Target: a density of states near the Fermi level of 1.154 states/eV per atom ± 0.040 states/eV per atom for WMoSi4 (Pmmn). The setting varied is thickness of a film with (010) faces, and each run is a PBE calculation in Quantum ESPRESSO. The available settings are limited to 3.9, 7.9, 11.8 and 15.7 Å.

Starting at 15.7 Å, the value obtained is 0.315 states/eV per atom.

An undershoot at the very first run, which used the outermost setting, leaves a single direction open. Moving one step in that direction, to 11.8 Å, gives 0.424 states/eV per atom.

That moved towards the target without reaching it. Going further, to 7.9 Å, yields 0.535 states/eV per atom.

The last step went in the right direction but not far enough, so the next run is at 3.9 Å, further on. It gives 1.164 states/eV per atom.

As this is close enough to the target of 1.154 states/eV per atom, no further runs were needed.

Each run mentioned above appears in the table that follows, listed in the order in which it was carried out.

```
thickness (Å),DOS within 0.2 eV of the Fermi level (states/eV per atom)
15.7,0.315
11.8,0.424
7.9,0.535
3.9,1.164
```